This section looks for the biaxial strain in the (111) plane that gives CaO (rock salt) a strain normal to the plane of -0.51 %, allowing a tolerance of 0.10 %. The calculations were carried out with PBEsol in VASP 6.6.1. Only a fixed set of settings was available for the calculations, namely -1.6, -0.8, +0.8 and +1.6 %, so the answer has to be one of these.

A first run was made at -0.8 %, and the result is 0.47 %. It is known that a crystal that is stretched in a plane usually gets thinner across it. As the result up to this point was too high, this pointed towards +0.8 %, which gave -0.47 %. As this falls within the tolerance, no further runs were needed.